**Locating the isotropic strain at which CuI (zinc blende) reaches a set volume per atom**

At which isotropic strain does the volume per atom of CuI (zinc blende) reach 25.32 Å³, within 0.10 Å³? We answer this with r2SCAN calculations in the unnamed plane-wave code. Runs are possible only at -3, -2.5, -2, -1.5, -1, -0.5 and 0 %, so the answer is limited to these settings.

We start at 0 % and obtain 27.31 Å³.
The value so far is too high. Since a stretched lattice has more volume per atom, the next run moves to -0.5 %. It gives 26.90 Å³.
A straight line through the last two runs reaches the target at about -2.43 %. The nearest available setting is -2.5 %, which gives 25.31 Å³.
With this, the target is met and the search is complete.